Our goal is a Debye temperature of 191.50 K, within 10.00 K, and the candidates are 12 crystals of space group R-3m. Each is calculated separately with SevenNet-l3i5 using SevenNet. Before the search begins, it helps to recall the mean nearest-neighbour distance of each candidate, which earlier calculations have already provided. These values are given in the following table.

| candidate | mean nearest-neighbour distance (Å) |
|---|---|
| Ba3Zr2Nb2O12 | 2.19 |
| FePdSi4 | 2.32 |
| Co6Cu | 2.48 |
| Nb3N2 | 2.20 |
| NaTaAs2 | 2.75 |
| NiO | 2.11 |
| Sn2SeS3 | 2.63 |
| ZrHf | 3.19 |
| NiIrSi4 | 2.38 |
| Zr3Hf2CN4 | 2.29 |
| KBiO2 | 2.55 |
| Ta2BP | 2.35 |

For crystals of space group R-3m, earlier results suggest that the mean nearest-neighbour distance and the Debye temperature tend to move in opposite directions: a larger mean nearest-neighbour distance mostly comes with a lower Debye temperature. This guides the choice of candidates.

Taking Zr3Hf2CN4 first, we obtain 532.05 K. Since the value lies above the target, we turn to a crystal with a larger mean nearest-neighbour distance, namely ZrHf with 3.19 Å, and obtain 183.09 K. Because this result meets the target of 191.50 K within the tolerance, this crystal is the one the search was after.